# Exercise: finding a wanted degree of spin polarisation near the Fermi level among crystals of four elements

Exercise: search 16 crystals of four elements for a degree of spin polarisation near the Fermi level of 100.9 %. The tolerance is 3.0 %. We calculate one candidate at a time with r2SCAN+rVV10 in VASP. All crystal structures had been optimized with PBEsol before the calculations. The mean atomic mass of each candidate is already known. It is listed below.

```
candidate,structure,mean atomic mass (u)
SrRu2PbO6,I-42m,59.30
FeCo2Ni4Pt,P-4m2,75.45
SrCaCr2O5,Pmmm,34.63
HfTi2CrN4,Cmmm,47.78
AlFe4Pd2Bi,R3m,84.02
Co3NiSiPb,P3m1,78.46
AlFePtRh,Pmmm,95.20
HfTi2PbO6,P4/mmm,57.74
MnAgPtSn,F-43m,119.15
Co3Ni2IrRu2,Pmmm,86.07
La2AlRuO6,P4/mmm,50.19
K2LiMnF6,Fm-3m,25.41
MnFeNi5Pd,P4/mmm,63.83
FeCo2Ni4Pd,P-4m2,64.36
FeRuBi2O6,R3,67.09
HfCoWSi2,I-4m2,95.49
```

We can use a trend found in earlier results for crystals of four elements. In these crystals, the degree of spin polarisation near the Fermi level is mostly lower where the mean atomic mass is higher. That guides our choice.

A first calculation for FeRuBi2O6 yields a degree of spin polarisation near the Fermi level of 1.6 %. The result falls short of the target. The next candidate should have a lower mean atomic mass. We take K2LiMnF6, whose mean atomic mass is 25.41 u, and obtain 100.0 %. This lies within the tolerance. The search therefore stops at this crystal.